## Tuning the shortest interatomic distance of NaCl (rock salt) by pressure

At what pressure would the shortest interatomic distance of NaCl (rock salt) reach 2.75 Å, within 0.01 Å? Calculations with PBEsol in the unnamed plane-wave code were used to find out. Only a fixed set of settings was available for the simulations: -2, -1, 0, 0.3, 0.7, 1.5, 3, 5, 7.5 and 10 GPa.

The initial run was made at −1 GPa and gave 2.84 Å. The value so far was too high. Since pressure usually brings the atoms closer together, the next run used 3 GPa, which gave 2.71 Å.

Drawing a straight line through the two latest results suggested about 1.77 GPa. The nearest setting, 1.5 GPa, gave 2.75 Å. With that, the target of 2.75 Å was met, and the search stopped.